Problem: at which biaxial strain in its plane does the maximum zone-centre phonon frequency without LO shift of BiSbTeSe2 (single layer) reach 165 cm⁻¹, to within 1 cm⁻¹? We answer this with PBE calculations in VASP. Keep in mind that calculations are available only at 0, +1, +2 and +3 %, so the answer has to be one of these settings.

The first run, at 0 %, gives 180 cm⁻¹. Result of the first run, at an extreme setting: too high. Settings on one side are therefore excluded, and +1 % is run next. It gives 175 cm⁻¹.

Fitting a straight line to the last two results suggests +3.0 %. Rounding to the nearest available setting, we run +3 % and get 165 cm⁻¹. This is within the tolerance, so the search stops here.